We look for a crystal among 16 crystals of space group P-3m1 with an elastic constant C13 of 88.6 GPa, to within 5.0 GPa. Each run covers one candidate, with PET-OMat-S in UPET.

For each candidate, the mean nearest-neighbour distance from earlier calculations is listed below.

| candidate | mean nearest-neighbour distance (Å) |
|---|---|
| Ti3MoGe2 | 2.6209 |
| Y3Si2I | 2.9214 |
| Cs2BaTiS4 | 2.9774 |
| Pd3Ir | 2.7502 |
| Ti2CrN3 | 2.0963 |
| CaMg2As2 | 2.7509 |
| Co6Pd | 2.4653 |
| TiAl2Co3 | 2.4960 |
| B2PN | 1.9264 |
| FeCoSi | 2.3863 |
| Hf2TiC3 | 2.2633 |
| V3MoC2 | 2.0432 |
| LaIn2N3 | 2.4374 |
| VMnP2 | 2.3331 |
| Zn2Al3 | 2.6237 |
| ZrTa2N3 | 2.2179 |

For crystals of space group P-3m1, earlier results link a larger mean nearest-neighbour distance mostly to a lower elastic constant C13. The next candidate is chosen accordingly. Starting with V3MoC2, we obtain an elastic constant C13 of 133.0 GPa. Above target. The next candidate, Hf2TiC3, has a larger mean nearest-neighbour distance of 2.2633 Å and gives 127.4 GPa. The result is above the target, so the next candidate has a larger mean nearest-neighbour distance. Co6Pd, at 2.4653 Å, gives 91.7 GPa. This is the crystal that was looked for, and the search ends.